A maximum zone-centre phonon frequency without LO shift of 727.39 cm⁻¹, within 10.00 cm⁻¹, is the target of this search among 11 crystals that contain oxygen. For each candidate, the maximum zone-centre phonon frequency without LO shift is obtained from a separate AM05 calculation in Quantum ESPRESSO. For all candidates, the mean atomic mass is available in advance, as listed below.

\begin{tabular}{lr}
\hline
candidate & mean atomic mass (u) \\
\hline
KNbO3 (P4mm) & 36.0 \\
GeO2 (rutile) & 34.9 \\
PdO (P4\_2/mmc) & 61.2 \\
TiCO4 (F-43m) & 20.6 \\
LaScO3 (P3m1) & 46.4 \\
LuYO3 (P3m1) & 62.4 \\
NbAlO4 (P-4m2) & 30.6 \\
BaZrO3 (cubic perovskite) & 55.3 \\
CaSnO3 (cubic perovskite) & 41.4 \\
ScNbO4 (P-4m2) & 33.6 \\
CsNbO3 (P4mm) & 54.8 \\
\hline
\end{tabular}

The choice of candidates is guided by earlier results for crystals that contain oxygen, in which a higher mean atomic mass mostly goes with a lower maximum zone-centre phonon frequency without LO shift.

As the first candidate, KNbO3 is calculated, and its maximum zone-centre phonon frequency without LO shift comes out as 611.12 cm⁻¹.

The last result falls short of the target. A candidate with a lower mean atomic mass is therefore calculated: NbAlO4 (30.6 u), which yields 727.08 cm⁻¹.

This crystal is therefore accepted as the one looked for, and the search is concluded.